# Searching crystals of space group Imm2 for a target effective electron mass

We screen 10 crystals of space group Imm2 for an effective electron mass of 0.224 mₑ, with a tolerance of 0.020 mₑ. Each calculation uses GLLB-SC in GPAW 26.7.0 and treats a single candidate. All structures had been relaxed with PBEsol before these calculations.

Known values of the minimum direct gap, from earlier calculations, are listed for each candidate in the table.

```
candidate   minimum direct gap (eV)
Ga5SbAs4                        0.4
B3P2N                           1.4
CaHfAl2O6                       7.2
Zn2HgSeS2                       1.4
SiC3                            1.6
Al2InAs3                        2.1
Si3GeSn2                        0.5
CaZn2SeS2                       3.6
HfSi2GeO8                       5.1
Cd5TeSe2S2                      1.1
```

Earlier results for crystals of space group Imm2 show that a larger minimum direct gap mostly goes with a larger effective electron mass. This trend guides the choice of candidates. We compute B3P2N first and obtain 0.360 mₑ. The result is too high. We therefore pick a crystal with a smaller minimum direct gap: Si3GeSn2, at 0.5 eV. It gives 0.266 mₑ. The value lies above the target, so we move to a smaller minimum direct gap. Ga5SbAs4 has 0.4 eV and gives 0.027 mₑ. The search ends without a match. The results so far and the search rule place the wanted crystal at a minimum direct gap between 0.4 eV and 0.5 eV. No untried candidate has a minimum direct gap in that range. The closest result was that of Si3GeSn2, at 0.266 mₑ.